### Setting the biaxial strain in its plane to get the target film height for Ga2BiSbTe6 (single layer)

To see where the film height of Ga2BiSbTe6 (single layer) comes to 8.50 Å within 0.04 Å, I varied the biaxial strain in its plane and calculated each case with MACE-MPA-0 in MACE. Runs are possible only at 0, +1.5, +3 and +6 %.

I started at 0 % and got 8.80 Å.
The value from my first run was too high, and that run had used the last setting available in that direction. That left one side only, so I tried +1.5 % and got 8.66 Å.
The last two runs, joined by a straight line, point to about +3.2 %. I went with +3 %, the closest I could do, which gave 8.50 Å.
So +3 % is the answer, with 8.50 Å. I needed three runs to get there.